Tuning the minimum direct gap of Al4Se3S (P3m1) by varying the biaxial strain in the (0001) plane

Runs with PBE+D3(BJ) in VASP were used to locate the biaxial strain in the (0001) plane at which the minimum direct gap of Al4Se3S (P3m1) equals 2.379 eV to within 0.003 eV. Runs are restricted to the following settings: -1.5, -1, -0.5 and 0 %.

I started at 0 %, which gives 2.217 eV. The first result, taken at the outermost setting, was under the target. The search can only move one way from there, so -0.5 % followed, giving 2.337 eV. The direction was right, but the step was too small. Going further to -1.5 % gives 2.385 eV. The target lies between the results at -1.5 % and -0.5 %, so the next run is at -1 %, between the two. It gives 2.378 eV. With this result inside the tolerance, the search is complete after four runs. An interpolation between the runs puts the exact value of 2.379 eV at roughly -1.071 %.